Here we search for the pressure that brings the band gap of Na4SrTe2F2 (P4/mmm) to 0.65 eV, to within 0.02 eV. Each trial is a calculation with r2SCAN+D3(BJ) in VASP 6.6.1. Only 0, 1, 2 and 4 GPa are available as settings for the runs, and any answer must be chosen from among them.

At 0 GPa, the starting point of the search, the result is 0.90 eV. Since the first run sat at the edge of the available settings and its value was too high, all remaining candidates lie on one side. Of these, 2 GPa comes next, and it gives 0.57 eV. The target now lies between the results at 0 GPa and 2 GPa, so the next run is at 1 GPa, which lies between them. It gives 0.65 eV. This is close enough to 0.65 eV to count as a match, so no further runs are needed. In total we made three runs.